I looked for a crystal among 14 crystals that contain magnesium whose band gap is 3.48 eV, allowing 0.20 eV either way, using rSCAN in GPAW on one candidate at a time. Earlier calculations give the following mean nearest-neighbour distance for the candidates:

```
candidate         structure  mean nearest-neighbour distance (Å)
CaMg3                 Fm-3m                               3.2355
LiMg2Ge               F-43m                               2.8968
SrMg3                 Fm-3m                               3.3321
Mg2Cu2AsP             P-6m2                               2.4969
Ba2MgTeO6             Fm-3m                               2.1381
RbMgF3     cubic perovskite                               2.1922
MgO               CsCl type                               2.2717
MgSe2                  Pa-3                               2.4941
Mg3PN                 Pm-3m                               2.2465
Ba2MgWO6              Fm-3m                               2.1394
MgH4Cl2O2              C2/m                               1.3669
MgO                wurtzite                               1.9696
MgO             zinc blende                               1.9753
Mg2Pt          antifluorite                               2.7005
```

For crystals that contain magnesium, earlier results suggest that the band gap is mostly smaller when the mean nearest-neighbour distance is larger. I pick the next candidate with this in mind.

Starting with MgSe2, I obtain a band gap of 2.06 eV.

That is too low, so I take a crystal with a smaller mean nearest-neighbour distance: RbMgF3, with 2.1922 Å. It gives 8.33 eV.

To bring the value down I go to a larger mean nearest-neighbour distance: MgO (CsCl type) at 2.2717 Å gives 3.49 eV.

That matches the target of 3.48 eV, so the search ends here after three runs.